The aim is the biaxial strain in the (10-10) plane at which CoNiRuSi6 (P3m1) has a volume per atom of 13.44 Å³ (tolerance 0.01 Å³). Runs were done with PBEsol in VASP. The setting can only take the values 0, +0.5, +1 and +1.5 %.

At 0 % the result is 13.37 Å³. The value so far is too low. Since stretching a crystal usually gives it more volume, the next setting to try is +0.5 %, which gives 13.42 Å³.

That step went the right way but not far enough, so next is +1.5 %: 13.52 Å³. The target is bracketed by +0.5 % and +1.5 %. At +1 %, between the two, the result is 13.47 Å³. The target of 13.44 Å³ falls between the results for +0.5 % and +1 %, which are adjacent settings, and both miss it by more than the tolerance. Best available: +0.5 %, giving 13.42 Å³. A straight line between the two reaches the target near +0.70 %.